For In5Sb3N2 (I-4m2), the biaxial strain in the (001) plane giving a mean nearest-neighbour distance of 2.517 Å within 0.001 Å is located by calculations with PBE in VASP. Calculations are available only at the following settings: -0.8, 0, +0.8 and +1.6 %.

A first calculation at 0 % gives 2.506 Å. It is known that stretching a crystal usually moves its atoms apart. As the value was too low, the search moved to +0.8 %, and the result was 2.511 Å. From a straight line through the two latest runs, the target lies at about +1.76 %. The nearest setting available is +1.6 %. It gives 2.517 Å. The deviation from the target is within the tolerance. The search therefore ends.